# Among crystals that contain rubidium, one with the right effective hole mass

Which of 8 crystals that contain rubidium has an effective hole mass of 0.72 mₑ, within 0.03 mₑ? To find out, the effective hole mass is calculated with PBEsol in FLEUR MaX-R8.1, one candidate at a time.

Each candidate's band gap has been calculated before. The values are as follows.

```
candidate,structure,band gap (eV)
CsRb3H4,Pm-3m,2.25
RbLuTe2,R-3m,1.18
RbLaO2,R-3m,3.35
Cs3RbH4,Pm-3m,1.60
RbAg3Br4,Pm-3m,0.67
RbBr,rock salt,4.21
Rb4Br3Cl,Im-3m,4.20
RbAg3Cl4,Pm-3m,0.95
```

Among crystals that contain rubidium, a larger band gap has mostly gone with a larger effective hole mass in earlier results, and the search uses this to pick candidates.

For RbBr, the first candidate, the result is 1.35 mₑ.

The result is too high. Aiming lower, we pick a candidate with a smaller band gap, namely Cs3RbH4 with 1.60 eV, and obtain 0.60 mₑ.

The last two results, taken along a straight line, suggest a band gap of about 2.02 eV. Among the remaining candidates, CsRb3H4 with 2.25 eV lies closest. Its result is 0.72 mₑ.

That matches the target of 0.72 mₑ within the tolerance, so the search ends with this crystal.